# A search among crystals that contain aluminium for a given formation energy

The task is to find, among 12 crystals that contain aluminium, one with a formation energy of -0.535 eV/atom ± 0.050 eV/atom. Candidates are calculated one by one with PET-OMAD-S in UPET.

The candidates and their known mean atomic mass are as follows:

```
candidate	structure	mean atomic mass (u)
Al2In2Sb3N	R3m	83
AlInSn4N2	P-6m2	81
AlAgS2	I-42d	50
AlB5N6	P3m1	14
AlGa3Sb3P	Cm	79
Al5GaN6	P4/mmm	24
ZnAl4As4S	R3m	51
Ti2NbAl10W3	P4mm	63
Al4P3N	P-43m	27
NaLiAl2Se4	C222_1	50
AlGa2InSb2As2	Pm	84
AlRu	NiAs type	64
```

In crystals that contain aluminium, mean atomic mass and formation energy mostly rise together, according to earlier results. So a higher mean atomic mass points to a higher formation energy. This guides the choice. The first candidate is AlInSn4N2. Its formation energy comes out at 0.268 eV/atom. The result lies above the target. Next is AlAgS2, with a lower mean atomic mass of 50 u. It gives -0.760 eV/atom. The result lies below the target. Next is Ti2NbAl10W3, with a higher mean atomic mass of 63 u. It gives -0.205 eV/atom. By a straight line through the last two results, the target lies near a mean atomic mass of 55 u. ZnAl4As4S comes closest among the rest (51 u) and gives -0.503 eV/atom. This is the crystal that was sought. The search ends.